At which pressure does the minimum direct gap of NaCl (rock salt) come to 5.865 eV, within 0.040 eV? This is answered with calculations using PBEsol in FLEUR. At settings other than 0, 2, 4, 6 and 8 GPa, no runs could be done.

We start at 0 GPa, which gives 5.013 eV. With the first run at the limit of the range and its value too low, only the settings on the far side were left to try. 4 GPa came next and gave 5.494 eV. The last two runs give a linear estimate of about 7.1 GPa. The nearest setting to this is 8 GPa, where the result is 5.868 eV. This is within the tolerance, so the search ended after three runs.

The table below lists all runs described above, in the order in which they were made.

```
pressure (GPa)  minimum direct gap (eV)
0                                 5.013
4                                 5.494
8                                 5.868
```